For In2AsP (P3m1), the aim is a lattice parameter a of 4.14 Å, within 0.03 Å, and the quantity to be varied is the share of In replaced by Ga. The calculations were carried out at the PBE level in the unnamed plane-wave code. Calculations are, however, available only at 0, 16.7, 66.7, 83.3 and 100 %, so the answer must be drawn from these settings alone.

The first run, at 83.3 %, gives 4.02 Å. This is too low, and a single run does not show in which direction to proceed, so a second run is made at 100 %. It gives 3.96 Å. Taking the last two results to lie on a straight line gives an estimate of about 50 %, and the run is made at the nearest available setting, 66.7 %. It gives 4.07 Å. The change was in the right sense but too small, and 0 %, beyond the last setting, is tried next. This yields 4.28 Å. With the target enclosed by the runs at 0 % and 66.7 %, the calculation is repeated at 16.7 %, which gives 4.23 Å. Between the neighbouring settings 16.7 % and 66.7 % the result passes through the target of 4.14 Å, but neither setting brings it within the tolerance. The nearest result is that of 66.7 %, namely 4.07 Å. Interpolating linearly, the target would be reached at approximately 45 %.

The table that follows sets out all of these runs in the sequence in which they were performed.

| share replaced (%) | a (Å) |
|---|---|
| 83.3 | 4.02 |
| 100 | 3.96 |
| 66.7 | 4.07 |
| 0 | 4.28 |
| 16.7 | 4.23 |